### Finding the shear strain between [11-20] and [0001] that gives Mg2SiGeO6 (R3) a prescribed mean nearest-neighbour distance

For Mg2SiGeO6 (R3), the mean nearest-neighbour distance depends on the shear strain between [11-20] and [0001]. The aim is to find the setting that gives 1.8612 Å within a tolerance of 0.0004 Å, and MACE-MPA-0 calculations in MACE are used for this. The settings at which a calculation may be performed are restricted to 0, +1.5, +3 and +4.5 %.

A starting value of 1.8641 Å is obtained at +1.5 %.

The value exceeds the target, but one run does not show which way to go. A further run at 0 % is made, and 1.8667 Å is obtained.

A straight line through the last two runs reaches the target at about +3.2 %. The nearest available setting is +3 %, which gives 1.8614 Å.

Since this lies within the tolerance, no further run is needed.